The task is to find which of 11 crystals of space group Fm-3m that contain oxygen has a Debye temperature of 208.3 K, within 10.0 K. We calculate the Debye temperature one candidate at a time with SevenNet-0 in SevenNet.

The following table gives the mean atomic mass of every candidate.

```
candidate   mean atomic mass (u)
SrTi2SnO6                     40
Sr6SnPbO2                     88
Ba2NaRuO6                     49
Ba2HfTaO6                     73
Ca2TiMnO6                     28
Ba2TiTaO6                     60
In6IrSi2O8                    63
Ca6Ge2SO                      43
Ba2ZrTaO6                     64
Ca6SnPbO2                     60
Ba2TiPbO6                     63
```

Among crystals of space group Fm-3m that contain oxygen, those with a higher mean atomic mass mostly have a lower Debye temperature, according to earlier results. We use this to choose the next candidate.

1. The search begins with Ba2TiTaO6. Its Debye temperature comes out at 459.0 K.
2. Above target. Next comes Ba2HfTaO6, with a higher mean atomic mass (73 u), and the result is 404.1 K.
3. The result exceeds the target. We move to a higher mean atomic mass and take Sr6SnPbO2 (88 u), which yields 215.1 K.

The result lies within the tolerance, so this is the crystal we look for, found after three runs.